Calculations with PBEsol in CP2K were used to determine at which strain along [1-100] under uniaxial stress the density of states near the Fermi level of HfAlNi (P-62m) comes to 0.469 states/eV per atom, within 0.005 states/eV per atom. Before these calculations, all structures were relaxed with r2SCAN. Runs are available at -3.6, -2.4, -1.2 and 0 % and at no other settings, which means the setting in question can only be one of these.

The first run, at 0 %, gives 0.407 states/eV per atom. The first run sat at one end of the available settings, and its value came out too low. That left settings on one side only, so the search moved to -2.4 %, which gave 0.470 states/eV per atom. This lies within the tolerance, so the search ends here after two runs. An interpolation between the runs places the exact value of 0.469 states/eV per atom at roughly -2.36 %.